The question is at which pressure the lattice parameter c of YTaO4 (P-4m2) reaches 5.2733 Å, within 0.0050 Å. Calculations with PBEsol in VASP 6.6.1 answer it. We can run calculations at the following settings only: 0, 2, 4 and 6 GPa.

A first calculation at 0 GPa yields 5.3355 Å.

The last value was too high. It is known that pressure usually shortens the lattice parameters. We therefore try 2 GPa. With this setting the result is 5.3079 Å.

The last two runs define a straight line. That line meets the target at about 4.5 GPa. The next run is at the nearest available setting, 4 GPa, and gives 5.2822 Å.

The change was in the right direction. It was too small. A run further on, at 6 GPa, gives 5.2580 Å.

No available setting meets the target. The results for 4 GPa and 6 GPa lie on either side of 5.2733 Å. Both miss the tolerance. The closest is 4 GPa, which gives 5.2822 Å. Straight-line interpolation puts the target at about 4.7 GPa.